Among 9 crystals of space group I-4m2, we look for a minimum direct gap of 2.940 eV, within 0.080 eV. Calculations with HSE06 in VASP 6.6.1 test the candidates one after another. The structures were relaxed beforehand with LDA, a different method.

The mean atomic mass of each candidate is already known:

```
candidate,mean atomic mass (u)
BaTiV2O8,34.59
Mg2CdHg2Te5,120.02
ZrTiO4,33.85
Al2InSb2As,81.20
Al3As2P,43.63
In3As2P,87.55
SiGe9,68.18
Ga2InSb2As,95.45
Ga3As2P,65.00
```

For crystals of space group I-4m2, earlier results help. When the mean atomic mass is higher, the minimum direct gap is mostly smaller. The choice follows this trend. The search begins with Ga3As2P. It gives 2.052 eV. That is too low. So a crystal with a lower mean atomic mass comes next: Al3As2P, whose mean atomic mass is 43.63 u. It gives 2.520 eV. This falls short. A lower mean atomic mass should help, so ZrTiO4 is tried. Its mean atomic mass is 33.85 u, its result 4.155 eV. Draw a straight line through the last two results. It reaches the target near a mean atomic mass of 41.12 u. The closest remaining candidate is BaTiV2O8 (34.59 u), which gives 2.949 eV. Close enough. This is the crystal with a result near 2.940 eV, and no more candidates are needed.